# Finding the biaxial strain in the (0001) plane that gives Zn2AsI (R3m) a chosen mean nearest-neighbour distance

We want to find the biaxial strain in the (0001) plane at which Zn2AsI (R3m) has a mean nearest-neighbour distance of 2.466 Å, give or take 0.001 Å. To do so, we run calculations with PBEsol in Quantum ESPRESSO 7.5. The calculations can only be carried out at a fixed set of settings, namely -1, 0, +1 and +2 %.

At +1 %, the starting point, the result is 2.475 Å. It is known that stretching a crystal usually moves its atoms apart. Because the result obtained so far is too high, the next run uses -1 %, and it yields 2.457 Å. Following a straight line through the latest two runs leads to roughly 0.0 %. At 0 %, the closest setting, the value is 2.466 Å. That result lies within the tolerance, and the search ends here, after three runs.